# Matching a wanted band gap within crystals that contain aluminium

Target: band gap of 1.2 eV ± 0.1 eV among 15 crystals that contain aluminium. Candidates are calculated one by one with PBEsol in Quantum ESPRESSO. The calculations used structures previously relaxed with LDA.

Each candidate's mean atomic mass is known in advance, as follows:

| candidate | mean atomic mass (u) |
|---|---|
| AlIn2Sb3 (P3m1) | 103.7 |
| Zn5Al3 (F222) | 51.0 |
| Y3AlN4 (R-3m) | 43.7 |
| ZnAl2Se2S2 (Cmm2) | 48.8 |
| Ti2TaAl10W3 (P4mm) | 68.6 |
| ScAlO3 (R3c) | 24.0 |
| Al3Ga3Sb5P (P3m1) | 77.5 |
| Al4CuRu (Cmmm) | 45.4 |
| Al3As2P (Imm2) | 43.6 |
| AlMo3 (Pm-3n) | 78.7 |
| ScAlN2 (R-3m) | 25.0 |
| ZrTa3AlC5 (R3m) | 72.1 |
| ScAlGaN3 (Imm2) | 30.6 |
| AlGa3Sb4 (R3m) | 90.4 |
| GaAlN2 (P3m1) | 31.2 |

For crystals that contain aluminium, earlier results link mean atomic mass and band gap: where the mean atomic mass is higher, the band gap is mostly smaller. This sets the order of the search.

Run 1, Zn5Al3: 0.0 eV.

Too low, so a crystal with a lower mean atomic mass is next: ScAlGaN3 (mean atomic mass 30.6 u). It gives 1.6 eV.

Drawing a straight line through the last two results gives about 35.7 u for the mean atomic mass. Of those left, GaAlN2 (31.2 u) is nearest: 3.0 eV.

GaAlN2 does not follow the trend in mean atomic mass and moves away from the target. Proceeding with the remaining candidates. To bring the value down, Al4CuRu is chosen for its higher mean atomic mass (45.4 u). Result: 0.0 eV.

Linear estimate: target near mean atomic mass 39.7 u. Al3As2P, at 43.6 u, is closest among those left and gives 1.3 eV.

This crystal is the one that was looked for, and the search ends.